GaInAsP (P3m1): setting the maximum zone-centre phonon frequency without LO shift by strain along [0001] under uniaxial stress

For GaInAsP (P3m1), the question is which strain along [0001] under uniaxial stress gives a maximum zone-centre phonon frequency without LO shift of 323.6 cm⁻¹, to within 0.7 cm⁻¹. It is answered with PET-OMAD-S calculations in UPET. Only the following settings can be calculated: 0, +0.75, +1.5 and +2.25 %.

First run: 331.5 cm⁻¹ at 0 %.

An extreme setting was tried first and gave too high a value. The remaining options all lie on one side, so +1.5 % comes next: 323.7 cm⁻¹. The result is close enough to the target, and no further runs are needed.